# Screening crystals that contain bismuth for a target formation energy

We search 13 crystals that contain bismuth for one with a formation energy of −0.3608 eV/atom to within 0.0800 eV/atom, computing each candidate in turn with PBEsol in VASP. Below, each candidate is given with its mean nearest-neighbour distance from prior calculations.

```
candidate            mean nearest-neighbour distance (Å)
KNaBi8I2O12 (Immm)                                  2.35
LaIn2BiO6 (Pmn2_1)                                  2.19
BiSbTe4 (C2/m)                                      3.08
KZnBi (P4/nmm)                                      3.07
Mn2BiSbSe4I2 (Cm)                                   2.68
La2TiBiO6 (R3)                                      2.10
TiCuBi (P6_3/mmc)                                   2.74
Cs2LiBiCl6 (Fm-3m)                                  2.80
BiSbSe4 (P-6m2)                                     2.89
NaMgBi (P4/nmm)                                     3.05
Mg6BiAs3 (Cm)                                       2.68
Ba2LaCu2BiO7 (Pmm2)                                 2.20
Al2Ga2Bi2S9 (Pbam)                                  2.33
```

Guided by earlier results for crystals that contain bismuth, in which the formation energy is mostly higher where the mean nearest-neighbour distance is larger, the search proceeds accordingly.

For BiSbSe4, the first candidate, the formation energy comes out as −0.0226 eV/atom. Since the value lies above the target, we choose TiCuBi, a crystal with a smaller mean nearest-neighbour distance (2.74 Å). It returns 0.0561 eV/atom. TiCuBi departs from the rule of thumb, as its result lies further from the target. Factors beyond mean nearest-neighbour distance play a role. To lower the result, the search moves to a smaller mean nearest-neighbour distance with Mn2BiSbSe4I2 (2.68 Å), which gives −0.3976 eV/atom. This is the crystal sought, and the search ends after three runs.